Calculations with PBEsol in VASP 6.6.1 were used to determine the pressure at which VSnS4 (Cmmm) attains a volume per atom of 19.870 Å³, within 0.060 Å³. Only the settings 0, 1.5, 3 and 6 GPa are accessible in the present set of runs.

The first run, at 0 GPa, gives 20.160 Å³. At this stage the result was too high. It is known that pressure lowers the volume per atom, so 3 GPa was chosen next, giving 19.527 Å³. Linear estimation from the last two results places the target near 1.4 GPa, so we ran 1.5 GPa, which yields 19.829 Å³. The result agrees with the target of 19.870 Å³ within the tolerance, so the search stopped here.